I want to know at what share of Sn replaced by Zr the density of BaSnO3 (cubic perovskite) comes to 6.27 g/cm³, within 0.05 g/cm³, and I determine this from MACE-MPA-0 calculations run in MACE 0.3.16. Runs are available only at 0, 33.3, 66.7 and 100 %.

The first run, at 33.3 %, gives 6.57 g/cm³.

The value is above the target. With only one point I cannot tell which way to move, so I ran a second calculation at 66.7 %, which gives 6.27 g/cm³.

That is within tolerance, so I stopped there.